Using Quantum ESPRESSO 7.5 with PBEsol, we calculate the effective hole mass of 14 crystals that contain aluminium one at a time until one comes within 0.03 mₑ of 0.18 mₑ. The table below summarizes what earlier calculations give for the minimum direct gap of each candidate.

<table>
<tr><th>candidate</th><th>structure</th><th>minimum direct gap (eV)</th></tr>
<tr><td>YAl2InO6</td><td>P-3m1</td><td>2.998</td></tr>
<tr><td>Al2TeC</td><td>I-42d</td><td>0.613</td></tr>
<tr><td>AlGa2Sb2P</td><td>I-4m2</td><td>0.538</td></tr>
<tr><td>ScAl4Ga3N8</td><td>Pm</td><td>3.015</td></tr>
<tr><td>Al8Ga2Sb5AsP4</td><td>C2</td><td>0.675</td></tr>
<tr><td>Al4SbAs2P</td><td>P-42m</td><td>0.525</td></tr>
<tr><td>Al4Sb3As</td><td>P-4m2</td><td>0.836</td></tr>
<tr><td>YAlN2</td><td>C2</td><td>2.150</td></tr>
<tr><td>AlGa3P3N</td><td>Pmm2</td><td>0.595</td></tr>
<tr><td>LaScAl2O6</td><td>R32</td><td>3.859</td></tr>
<tr><td>Al2GaSb3</td><td>I-4m2</td><td>0.701</td></tr>
<tr><td>Al3Ga2P4N</td><td>Cm</td><td>1.073</td></tr>
<tr><td>Al5Ga5C6N2</td><td>P3m1</td><td>1.007</td></tr>
<tr><td>Al3BN4</td><td>Pm</td><td>4.251</td></tr>
</table>

The choice is guided by earlier results for crystals that contain aluminium: those whose minimum direct gap is larger mostly have an effective hole mass that is larger.

Starting with YAlN2, the calculation gives 0.46 mₑ. Too high, so a smaller minimum direct gap is called for. The next choice is Al3Ga2P4N, at 1.073 eV, and it yields 0.31 mₑ. The last result is too high, which points to a crystal with a smaller minimum direct gap. For Al8Ga2Sb5AsP4, with 0.675 eV, we get 0.20 mₑ. So this crystal is the one sought, found in three runs.